This section describes a search for the biaxial strain in the (001) plane that brings the minimum optical phonon frequency of CaF2 (rutile) to 81.62 cm⁻¹, within 0.40 cm⁻¹. All runs use PBE in VASP 6.6.1. Runs can be carried out at 0, +1.2, +2.4 and +3.6 % only.

An initial calculation at +1.2 % yields 74.98 cm⁻¹.

As the value is too low and its dependence on the setting is not yet known, the next run is made at +2.4 %, with the result 81.79 cm⁻¹. As this lies within the tolerance, the search terminates here.